Finding the pressure that gives Ni2SiGe (Heusler) a target lattice parameter a

I wanted to find the pressure at which the lattice parameter a of Ni2SiGe (Heusler) reaches 5.6258 Å, within 0.0060 Å, using r2SCAN calculations in VASP 6.6.1. The available settings are limited to 0, 4, 8 and 12 GPa, and I have no runs at any other value.

At 0 GPa, the first result was 5.7372 Å. So far the result is too high. It is known that pressure usually shortens the lattice parameters. On that basis I continued with 4 GPa, which gave 5.6948 Å.

The linear estimate from the two latest runs is 10.5 GPa. Taking the nearest setting, 12 GPa, I obtained 5.6230 Å. The result lies within the tolerance of the target, so no further runs are needed.